Target: a minimum direct gap of 0.714 eV, within 0.100 eV. Candidates: 15 crystals that contain tin. Each is calculated in turn with r2SCAN, using the unnamed plane-wave code. Each candidate's volume per atom, as found in earlier calculations, is given in the table.

```
candidate             volume per atom (Å³)
YMgGaSnN4 (Pm)                       14.24
Zn2SiSnP4 (I-4)                      20.70
Mg2Sn (antifluorite)                 25.76
CdSnPb2Se4 (R3m)                     27.23
KLaSn2O6 (Pmm2)                      13.38
MgSnAsP (I2_12_12_1)                 26.28
HfSnO4 (Cmmm)                        12.35
Zr2HfSnS2O6 (Fmm2)                   14.80
Li8SnO6 (P6_3cm)                      9.82
Sn3N4 (P31c)                         16.90
BeAu2SnS4 (I-4)                      20.83
SnSe2 (Fd-3m)                        27.25
Sr2TiSnO6 (I4/m)                     12.58
Ba2ZrSnO6 (Fm-3m)                    14.46
Hf2SiSnO8 (Immm)                     11.19
```

In earlier results for crystals that contain tin, volumes per atom and minimum direct gaps mostly move in opposite directions. A larger volume per atom thus suggests a smaller minimum direct gap.

Starting with Zr2HfSnS2O6, the calculation gives 2.590 eV.

Since the value is too high, the next candidate has a larger volume per atom: MgSnAsP, with 26.28 Å³. Result: 1.369 eV.

The value exceeds the target, so the choice moves to a larger volume per atom. SnSe2 (27.25 Å³) gives 0.802 eV.

With this result the target 0.714 eV is met, and this crystal is the answer.